The task is to find the biaxial strain in the (001) plane at which the Fermi velocity of NiSi (Pmmn) reaches 5.549 ×10⁵ m/s, within 0.010 ×10⁵ m/s. We answer this with PBE calculations in Quantum ESPRESSO 7.5. The settings we are able to run are 0, +1.2, +2.4 and +3.6 %, and no others.

At 0 %, our first calculation gives 5.672 ×10⁵ m/s.

The first run, at the outermost setting, gave a value that is too high. With that, the search can only move in one direction. Next comes +1.2 %, with a result of 5.618 ×10⁵ m/s.

Fitting a straight line to the last two points gives about +2.7 %. The closest setting we can use is +2.4 %, with a result of 5.543 ×10⁵ m/s.

This is within the tolerance of the target, so the search stops here.